A crystal with a maximum zone-centre phonon frequency without LO shift of 333 cm⁻¹ within 60 cm⁻¹ is sought among 13 crystals of space group I4/mmm. The calculations, performed one candidate at a time, employ optB88-vdW in CP2K. The following table gives the volume per atom of the candidates, taken from previous calculations.

| candidate | volume per atom (Å³) |
|---|---|
| LuNi2Si2 | 14.6 |
| BaAl4 | 24.1 |
| AlTc2 | 14.3 |
| Sr2HfO4 | 15.3 |
| Sr2MoO4 | 14.4 |
| YC2 | 13.8 |
| Sr2ZrO4 | 15.8 |
| MoSi2 | 13.8 |
| WSi2 | 13.8 |
| Sn4PbS5 | 26.3 |
| LuC2 | 12.7 |
| Hf2Au | 20.4 |
| Sr2TiO4 | 13.9 |

Among crystals of space group I4/mmm, previous calculations indicate that a larger volume per atom generally accompanies a lower maximum zone-centre phonon frequency without LO shift, and the selection is made accordingly.

For the first candidate, Sn4PbS5, the calculation yields 213 cm⁻¹.

With the result too low, BaAl4 is selected for its smaller volume per atom (24.1 Å³). Its calculated value is 315 cm⁻¹.

With this result, the desired crystal has been found after two runs in total.